This search looks for the biaxial strain in the (100) plane at which the strain normal to the plane of GaInAsP (Pm) comes to -1.313 %, within 0.200 %. Each run uses PET-OMat-S in UPET. Only the values -3, -1.5, +1.5 and +3 % can be sampled in the calculations.

The starting point is -3 %. It gives 1.608 %.

The last value was too high. It is known that a crystal that is stretched in a plane usually gets thinner across it. This points to -1.5 % as the next setting. The run gave 0.796 %.

From a straight line through the last two points, the target lies at about +2.4 %. The run at +3 % gives -1.449 %.

The target is reached at +3 %, where the value is -1.449 %. This took three runs.